Among 13 crystals of three elements, which one has a mean nearest-neighbour distance of 1.812 Å to within 0.030 Å? I find out by calculating candidates one by one with PET-OMAD-S+D3(BJ), in UPET. I list the candidates with their mean atomic mass, which is known in advance.

```
candidate,structure,mean atomic mass (u)
InP3O9,Cc,27.1
Li8HfO6,R-3,22.0
Al2SbAs,P-4m2,62.7
MgSiN2,P3m1,20.1
ZnSiP2,I-42d,38.9
Cu4SO,P-43m,50.4
H3C4N,P-1,8.1
ZnSO4,Pnma,26.9
HfTiO4,F-43m,48.4
Ge5SnC6,P31m,46.2
SrHfO3,cubic perovskite,62.8
YInN2,I4_1/amd,57.9
CuScO2,P6_3/mmc,35.1
```

For crystals of three elements, earlier results show that a larger mean nearest-neighbour distance mostly comes with a higher mean atomic mass. This guides my choice among the candidates.

For Cu4SO, the first candidate, the result is 1.862 Å. That is too high, so I turn to a crystal with a lower mean atomic mass: HfTiO4, whose mean atomic mass is 48.4 u. It gives 1.820 Å. So this is the crystal the search was meant to find.